I looked for the biaxial strain in its plane at which Hf2Se3S (single layer) has a minimum direct gap of 1.572 eV, within 0.030 eV. The runs used HSE06@PBE in GPAW. I didn't relax the structures with the method used here. They had been relaxed with PBE beforehand. The calculations can only be done at 0, +1.5, +3 and +6 %, so those are the values to pick from.

First I tried +6 %. The result was 2.265 eV. The first run used a setting at one end of the range, and its value was too high. So only settings on one side are left. Next I tried +3 %. It gives 1.954 eV. A straight line through the two latest results hits the target near -0.7 %. The nearest setting is 0 %, and there the result was 1.574 eV. This lies within the tolerance of the target. The search took three runs.